For CoCuSn2 (P-3m1), we look for the biaxial strain in the (11-20) plane that brings the density to 8.58 g/cm³, within 0.01 g/cm³. Each run uses PET-MAD-S 1.6 in UPET 0.3.1. Here the calculations cover -1.5, -1, -0.5 and 0 % and no other settings.

Running first at 0 %, we get 8.48 g/cm³. Right now we are too low. Here the physics helps: stretching a crystal usually lowers its density. That points us to -1 %, which gives 8.55 g/cm³. A straight line through our last two results says about -1.43 %. We pick -1.5 %, the setting nearest to it, and get 8.59 g/cm³. That falls inside the tolerance around the target, and we are done after three runs.